Objective: find the biaxial strain in the (0001) plane at which the minimum direct gap of WMo3Te6Se2 (P3m1) reaches 0.428 eV, within 0.020 eV. Method: rVV10 calculations in the unnamed plane-wave code. Calculations can be carried out for -2.4, -1.2, 0 and +1.2 % only, and at no other setting.

The search starts at -2.4 %, which gives 0.541 eV. The first run used an end setting of the range and the result was too high. Only settings on one side remain. The next run uses 0 %, which gives 0.327 eV.

From a straight line through the two latest results, the target falls at roughly -1.1 %. The closest available setting is -1.2 %. It yields 0.427 eV. The result meets the target of 0.428 eV within tolerance. The search ends after three runs.